## Ba2NbInO6 (P4/mmm): setting the density by biaxial strain in the (001) plane

Sought here is the biaxial strain in the (001) plane that gives Ba2NbInO6 (P4/mmm) a density of 6.741 g/cm³ within 0.010 g/cm³. The values come from PBEsol in the unnamed code. Runs are possible only at 0, +1, +2 and +3 %.

The search begins at +3 %, with a result of 6.479 g/cm³.

Next is +2 %, chosen because stretching a crystal usually lowers its density and the value so far is too low. It gives 6.568 g/cm³.

A straight line through the last two runs reaches the target at about +0.1 %. The nearest available setting, 0 %, gives 6.745 g/cm³.

The target of 6.741 g/cm³ is met within the tolerance, and the search is complete after three runs.